The question is at which share of Pt replaced by Ir the Poisson's ratio of Pt (fcc) reaches 0.3898, within 0.0080. I answer it with PBEsol calculations in VASP 6.6.1. The set of settings I can compute is fixed to 0, 25, 50, 75 and 100 %, and no other setting can be checked.

I begin with a run at 100 % and obtain 0.2427.

I began at the extreme setting of the range. That result fell short of the target, which leaves only the settings on one side. With 50 % I get 0.3170.

I estimate the target at about 1 % with a straight line through the previous two runs. Running at 0 %, the nearest setting, I obtain 0.3941.

The result lies within the tolerance. I end the search after three runs.